This section seeks, among 9 crystals that contain aluminium, one whose band gap is 0.757 eV within 0.060 eV. Each candidate is calculated in turn with PBEsol+D3(BJ) in SIESTA. Before these calculations, all structures were relaxed with PBEsol. The mean atomic mass is already known for every candidate and is listed below.

<table>
<tr><th>candidate</th><th>structure</th><th>mean atomic mass (u)</th></tr>
<tr><td>InAlN2</td><td>Cm</td><td>42.45</td></tr>
<tr><td>Al2B2SbAs3</td><td>Cm</td><td>52.76</td></tr>
<tr><td>Al5InN6</td><td>Cm</td><td>27.81</td></tr>
<tr><td>AlP</td><td>wurtzite</td><td>28.98</td></tr>
<tr><td>AlGa2InAs4</td><td>Pm</td><td>72.62</td></tr>
<tr><td>AlGa2Sb3</td><td>Imm2</td><td>88.62</td></tr>
<tr><td>Al2GaSbP2</td><td>I-4m2</td><td>51.23</td></tr>
<tr><td>GaAlAs2</td><td>P3m1</td><td>61.64</td></tr>
<tr><td>MgAl2C2</td><td>P-3m1</td><td>20.46</td></tr>
</table>

The choice of the next candidate draws on earlier results for crystals that contain aluminium: there, a higher mean atomic mass mostly accompanies a smaller band gap. With MgAl2C2 as the first candidate, the result is 1.627 eV. Since the value is too high, a crystal with a higher mean atomic mass is chosen next. This is InAlN2, with 42.45 u, and it gives 1.232 eV. From a straight line through the last two points, a mean atomic mass of about 68.89 u should meet the target. The nearest candidate left is AlGa2InAs4, at 72.62 u, giving 0.311 eV. Drawing a straight line through the last two results places the target near a mean atomic mass of 58.01 u. The closest remaining candidate is GaAlAs2, with 61.64 u, which yields 0.789 eV. Here the tolerance is met, and this crystal is the one that was looked for.